Screening crystals of space group R3m for a chosen value of the minimum direct gap

To find which of 13 crystals of space group R3m reaches a minimum direct gap of 3.46 eV within 0.10 eV, the candidates are calculated one by one with LDA in GPAW. Relaxed structures were taken from a prior step with PBEsol. The following table gives the known mean atomic mass of every candidate.

```
candidate  mean atomic mass (u)
Tl3BiSe3                    151
GeS                          52
RbLiIBr                      75
KBrO3                        33
Mg2AsI                       63
BaSrPI                       96
Tl3AsSe3                    132
PbTiO3                       61
BaSrTi2O6                    42
AlInO3                       38
Tl3SbSe3                    139
GaAgO2                       52
SiGe4SnN8                    39
```

Within crystals of space group R3m, earlier results show that the minimum direct gap is mostly smaller where the mean atomic mass is higher. This tendency guides the selection.

1. Starting with GaAgO2, the calculation gives 1.12 eV.
2. Next comes KBrO3, chosen for its lower mean atomic mass of 33 u because the last result was too low, and it yields 3.46 eV.

Here the tolerance is met, and this crystal is the one that was looked for.